The task is to find the biaxial strain in the (0001) plane at which AlBO3 (R-3c) has an electronic permittivity of 3.285, to within 0.004. The calculations use PBEsol in Quantum ESPRESSO. The choice of settings is limited to -3, -1.5, 0, +1.5 and +3 %.

Starting at 0 % gives 3.259. This is too low, and one run does not show which way to go. A second run at +3 % gives 3.312. The last two runs define a line that meets the target near +1.5 %. Running at +1.5 %, the nearest setting, gives 3.283. This falls within the tolerance. The search is complete after three runs.